### Finding the pressure that gives TiH (P4_2/mmc) a chosen density

The aim is to find the pressure that gives TiH (P4_2/mmc) a density of 4.252 g/cm³, to within 0.010 g/cm³. Runs with PBE in VASP settle the question. Runs are available only at the following settings: 0, 2.5, 5, 7.5 and 10 GPa.

The first run, at 0 GPa, gives 4.059 g/cm³.
Going to 2.5 GPa is the natural next step, because the value is too low and pressure raises the density. The run at 2.5 GPa gives 4.137 g/cm³.
The last step went the right way but not far enough, so the next run goes further, to 7.5 GPa. It gives 4.283 g/cm³.
The results at 2.5 GPa and 7.5 GPa bracket the target. A run at 5 GPa, in between, gives 4.212 g/cm³.
Here the search runs out of settings. The result for 5 GPa and the result for 7.5 GPa sit on either side of 4.252 g/cm³, but neither is within the tolerance. Of the two, 7.5 GPa comes closest with 4.283 g/cm³. Joining the two results with a straight line reaches 4.252 g/cm³ near 6.4 GPa.